Which of 15 crystals of three elements has an electronic permittivity of 8.651, within 0.200? To find out, the electronic permittivity is calculated with r2SCAN in the unnamed plane-wave code, one candidate at a time. These calculations start from structures that had already been relaxed with PBE.

The table shows the minimum direct gap for every candidate, taken from earlier calculations.

```
candidate         minimum direct gap (eV)
LiAgF2 (Pmn2_1)                       2.1
Ga2CdSe4 (I-4)                        1.8
Ga2CdTe4 (I-4)                        1.5
YGa5N6 (P3m1)                         1.9
Hf3Ge3N8 (R3)                         1.6
HfSnO4 (Cmmm)                         2.8
Si2GeN4 (Pm)                          4.1
Sc3In2N5 (C2/m)                       2.1
AlBN2 (P3m1)                          5.0
HfSi5N8 (I-4)                         3.9
MgRh2O4 (spinel)                      1.5
KAlF4 (I-4m2)                         7.2
YAlN2 (C2/m)                          2.4
Zr3Si3N8 (Imm2)                       1.6
MgZn2O3 (P-3m1)                       2.4
```

Earlier results for crystals of three elements show that those with a larger minimum direct gap mostly have a lower electronic permittivity. This guides the choice of the next candidate.

First up is HfSnO4, which gives 4.246. The result is too low. Aiming higher, we pick a candidate with a smaller minimum direct gap, namely Ga2CdTe4 with 1.5 eV, and obtain 8.709. This crystal meets the target, and the search stops here.